Which of 9 crystals of space group Cm that contain nitrogen reaches an effective electron mass of 0.198 mₑ within 0.010 mₑ? I address this with PBE calculations in GPAW, one candidate after another. The geometries come from an earlier relaxation with PBEsol, not from the method used for the properties.

Earlier calculations give the band gap for each candidate, as summarised below.

```
candidate   band gap (eV)
AlGaIn2N4           0.700
Y3AlGa2N6           1.655
YAlGaInN4           1.266
ScAl3Ga2N6          3.151
Ga3B3AsN5           0.659
Al2GaIn3N6          1.008
AlGa2In3N6          0.729
Y2AlGaN4            1.354
ScIn3N4             0.821
```

I guide the selection by a trend seen in earlier results for crystals of space group Cm that contain nitrogen: a larger band gap mostly comes with a larger effective electron mass.

For the first candidate, AlGa2In3N6, the calculation gives 0.105 mₑ.

The result falls short of the target. I therefore choose YAlGaInN4, whose band gap is larger at 1.266 eV, and obtain 0.193 mₑ.

I therefore take this crystal as the one I was looking for, since its result meets the target within the tolerance. In total I made two runs.